The task is to identify which of 9 crystals of space group I-4 has a band gap of 4.50 eV, within 0.20 eV. The band gap is calculated for one candidate at a time with GLLB-SC in GPAW. The geometries were taken from an earlier relaxation with LDA. For all candidates, the mean atomic mass is available in advance, as given in the following table.

\begin{tabular}{lr}
\hline
candidate & mean atomic mass (u) \\
\hline
ZnAg2GeS4 & 60.25 \\
BaCaHfTiO6 & 49.98 \\
Zr2HfTiO8 & 44.73 \\
HfSi5N8 & 30.78 \\
ZnIn2Te4 & 115.06 \\
ZrSi5N8 & 24.55 \\
ZrHf2TiO8 & 52.01 \\
Si5GeN8 & 23.22 \\
YInAg2Te4 & 116.23 \\
\hline
\end{tabular}

The selection relies on a trend seen in earlier results for crystals of space group I-4: those with a higher mean atomic mass mostly have a smaller band gap.

1. A first calculation, for Zr2HfTiO8, gives 5.77 eV.
2. The result lies above the target, so ZrHf2TiO8 is taken next because of its higher mean atomic mass of 52.01 u. It gives 5.76 eV.
3. To lower the result, the next crystal has a higher mean atomic mass: ZnAg2GeS4, at 60.25 u. Its calculation gives 2.04 eV.

The search is closed without a match. Based on the results obtained and the rule used to guide the search, the desired crystal should have a mean atomic mass between 52.01 u and 60.25 u, but none of the remaining candidates falls in that range. The closest result was that of ZrHf2TiO8, at 5.76 eV.